The task: find, among 12 crystals that contain sulfur, one with a band gap of 3.63 eV, to within 0.10 eV. Each candidate is calculated separately with PBEsol in VASP.

Earlier calculations give the formation energy of each candidate:

| candidate | formation energy (eV/atom) |
|---|---|
| Sn4Se5S3 (P1) | −0.28 |
| Ge4TeSe2S5 (Cm) | −0.16 |
| Pb3Se2S (Immm) | −0.54 |
| Zn5Te2S3 (C2) | −0.61 |
| Mg5SeS4 (Cm) | −1.37 |
| Be3CdSe2S2 (R3m) | −0.75 |
| La4SeSO12 (C2) | −2.65 |
| Ge7SnSe4S4 (Cmmm) | −0.25 |
| K2Sb4S7 (C2/c) | −0.57 |
| ZnPb3SeS3 (Pm) | −0.43 |
| TiNbV2S8 (Pm) | −0.88 |
| GaCuTeS (Amm2) | −0.31 |

Earlier results for crystals that contain sulfur give a useful rule. A higher formation energy mostly comes with a smaller band gap. So the formation energy guides the choice.

1. For GaCuTeS, the first candidate, the band gap is 0.00 eV.
2. Since the result is too low, we choose a crystal with a lower formation energy. This is La4SeSO12, at −2.65 eV/atom. Its result is 3.67 eV.

That matches the target. The search stops here.